The question is at which number of layers the ionisation energy of HfSe2 (P6_3/mmc) reaches 6.07 eV, within 0.03 eV. Calculations with PBE+D3(BJ) in VASP 6.6.1 answer it. Runs are available only at 1, 2, 3 and 4 layers.

Run one is at 4 layers and gives 5.73 eV. The starting setting was the most extreme one available. Its value fell short of the target. Settings on the far side do not exist, so the search moved the other way. With 2 layers, the value is 6.07 eV. This is within the tolerance of the target, so the search stops.